**Choice of strain along the line at right angles to a shortest lattice vector under uniaxial stress for a required band gap in GaTe (single layer)**

The band gap of GaTe (single layer) depends on the strain along the line at right angles to a shortest lattice vector under uniaxial stress. Target: 1.499 eV, tolerance 0.020 eV. Each run is a PBEsol calculation in VASP. The run grid is fixed at 0, +1, +2 and +4 %. Points between these settings cannot be run.

Start at +2 %. Result: 1.533 eV. Above target. We try 0 % to learn which way to move. It gives 1.366 eV. The results at 0 % and +2 % bracket the target. We run at +1 %. Result: 1.452 eV. The search ends without a match. +1 % and +2 % are neighbours, and their results bracket 1.499 eV. Both miss the tolerance. The closest is +2 % at 1.533 eV. Linear interpolation puts the target near +1.6 %.

Table of all runs, in the order performed:

```
strain (%)  band gap (eV)
2                   1.533
0                   1.366
1                   1.452
```